This search finds the biaxial strain in the (001) plane that brings the volume per atom of CrW3Mo2N6 (C2/m) to 9.828 Å³, with a tolerance of 0.020 Å³. All runs were done with PBE in VASP 6.6.1. Keep in mind that the calculations are available at -1.2, 0, +1.2 and +2.4 % and at no other settings.

The first run, at +1.2 %, gives 10.133 Å³. The current value is too high, and stretching a crystal usually gives it more volume. This points to -1.2 % as the next setting. The run gives 9.819 Å³. This falls inside the tolerance, so no further runs are needed. In total the search took two runs. An interpolation between the runs places an exact 9.828 Å³ at about -1.13 %.